Our target is a mean nearest-neighbour distance of 2.4136 Å for Ga7As2P5 (R3m), with a tolerance of 0.0020 Å. The setting we vary is the biaxial strain in the (10-10) plane, and each run uses revPBE+D3 in SIESTA. The workflow can run calculations only at -1.5, 0, +1.5 and +3 %.

Our first setting is 0 %. The result is 2.3955 Å. So far the result is too low, and stretching a crystal usually moves its atoms apart. The search therefore moves to +3 %, on the side that corrects this, and obtains 2.4237 Å. The linear estimate from the last two runs is about +1.9 %, so the next run is at +1.5 %, the nearest available setting. It gives 2.4147 Å. Since this is close enough to 2.4136 Å, within the tolerance, no further runs are needed. The search took three runs in total.